### Finding the biaxial strain in the (001) plane at which Ni4Si3Ge (Pm) reaches a target volume per atom

At which biaxial strain in the (001) plane does the volume per atom of Ni4Si3Ge (Pm) reach 12.95 Å³, within 0.02 Å³? We answer this with PBE calculations in SIESTA 5.4.2. We can only run the calculation at 0, +1, +2 and +3 %. No other settings are available.

The first run, at 0 %, gives 12.68 Å³. With the value too low, and knowing that stretching a crystal usually gives it more volume, we choose +2 %. This run gives 12.94 Å³. The value matches 12.95 Å³ within the tolerance, and no further run is needed.